## Tuning the band gap of InSb (zinc blende) by share of In replaced by Ga

Calculations with HSE06, done in VASP 6.6.1, are used to find the share of In replaced by Ga at which the band gap of InSb (zinc blende) comes to 0.34 eV, within a tolerance of 0.02 eV. The crystal structures had been relaxed with r2SCAN before these calculations. For reference, the available settings are 0, 25, 50, 75 and 100 %, and no others.

The first run, at 75 %, gives 0.55 eV. This is too high. One run does not show which way to go, so a second run is made at 100 %. It gives 0.87 eV. A straight line through the last two runs reaches the target at about 59 %. The nearest available setting is 50 %, which gives 0.40 eV. The target is still ahead in the same direction. A run at 25 % gives 0.39 eV. That was a step in the right direction, though too short. At 0 %, further along, the result is 0.35 eV. The value is now close enough to 0.34 eV, and the search ends after five runs.

Below, the runs described in this text are set out in the order they were done.

```
share replaced (%)  band gap (eV)
75                           0.55
100                          0.87
50                           0.40
25                           0.39
0                            0.35
```